Which biaxial strain in its plane gives WMoS4 (single layer) a minimum direct gap of 1.772 eV, within 0.020 eV? We find out by calculation with LDA in GPAW. Runs are available only at 0, +1, +2 and +4 %.

The first run, at 0 %, gives 1.855 eV. The first run used an extreme setting. Its value is too high. Only settings on one side remain. The next run uses +2 %. It gives 1.656 eV. A linear estimate from the last two runs points to about +0.8 %. The closest setting we can use is +1 %. The result there is 1.761 eV. This meets the target within the tolerance. The search took three runs.